## Dependence of the mean nearest-neighbour distance of SiGe5 (P3m1) on the biaxial strain in the (11-20) plane

This section determines the biaxial strain in the (11-20) plane that brings the mean nearest-neighbour distance of SiGe5 (P3m1) to 2.4299 Å, to within 0.0010 Å, using Tersoff as implemented in LAMMPS. Calculations are available only at the settings 0, +0.75, +1.5 and +2.25 %.

A first calculation at 0 % gives a value of 2.4229 Å. It is established that stretching a crystal usually moves its atoms apart. Since the value so far is too low, the search moved to +1.5 %, where the calculation gave 2.4381 Å. The last two results, joined by a straight line, point to about +0.69 %. Since the nearest available setting is +0.75 %, the next run is made there. It gives 2.4304 Å. Since this value is within the tolerance of the target value, no further runs are needed.